At what biaxial strain in the (010) plane does the density of Fe3NiB4 (Pm) come to 6.882 g/cm³, within 0.009 g/cm³? Calculations with PBE in GPAW provide the answer. Only a fixed set of settings could be run, namely 0, +0.8, +1.6 and +2.4 %.

At 0 %, the first calculation yielded 7.000 g/cm³. The last result was too high, and because stretching a crystal usually lowers its density, the following run used +0.8 %. It returned 6.940 g/cm³. A linear estimate from the last two results puts the target near +1.57 %. I used the closest available setting, +1.6 %, which gave 6.880 g/cm³. The result meets the target of 6.882 g/cm³ within the tolerance, which ended the search after three runs.